**Solution: choosing the biaxial strain in the (0001) plane that gives TiTaAl2 (P3m1) its wanted mean nearest-neighbour distance**

Question: which biaxial strain in the (0001) plane gives TiTaAl2 (P3m1) a mean nearest-neighbour distance of 2.8261 Å, within 0.0005 Å? It is answered by runs with PBE in VASP 6.6.1. Only the following settings are available: -2.4, -1.2, 0, +1.2 and +2.4 %.

Run one is made at +2.4 % and gives 2.8371 Å. The value so far is too high. Since stretching a crystal usually moves its atoms apart, the next setting is +1.2 %, which gives 2.8359 Å. Further in the same direction, at 0 %, the result is 2.8340 Å.

Not far enough yet, so the search continues past the last setting to -1.2 %, with 2.8300 Å. From the last two runs, a linear estimate gives about -2.4 %. Of the settings available, -2.4 % is nearest: 2.8264 Å. Here the result meets the target of 2.8261 Å within the tolerance, and the search is finished.